At which biaxial strain in the (001) plane does the maximum zone-centre phonon frequency without LO shift of Li2PtH6 (Fm-3m) reach 2129.56 cm⁻¹, within 0.40 cm⁻¹? This question is answered by calculations with PBEsol in the unnamed code. The setup permits calculations at 0, +1.2, +2.4 and +3.6 %, and no other values can be chosen.

Starting at 0 %, the value comes out as 2135.85 cm⁻¹. An initial value above the target, obtained at the limit of the range, left settings on only one side to try. Next was +1.2 %: 2132.09 cm⁻¹. A straight line through the last two runs reaches the target at about +2.0 %. The nearest available setting is +2.4 %, which gives 2129.65 cm⁻¹. With this value the target of 2129.56 cm⁻¹ is met within the tolerance, and the search is finished.

The following table records each of the preceding runs, arranged in the order in which they were made.

| strain (%) | max. phonon at Γ, no LO shift (cm⁻¹) |
|---|---|
| 0 | 2135.85 |
| 1.2 | 2132.09 |
| 2.4 | 2129.65 |